We want to find the biaxial strain in the (0001) plane that brings the volume per atom of Ta2C (CdI2 type) to 14.02 Å³, within 0.04 Å³. The volume per atom is calculated with PBEsol, using VASP. Calculations can be run only at the following settings: -2, -1, 0, +1 and +2 %.

We start at -1 %, which gives 13.44 Å³. The value so far is too low. Since stretching a crystal usually gives it more volume, the next run moves to 0 %, which gives 13.63 Å³.

A straight line through the last two runs reaches the target at about +2.1 %. The nearest available setting is +2 %, which gives 14.03 Å³. This is within the tolerance, so the search ends here after three runs.

The following table gives each run in turn, in the same order as the calculations were done.

```
strain (%)	volume per atom (Å³)
-1	13.44
0	13.63
2	14.03
```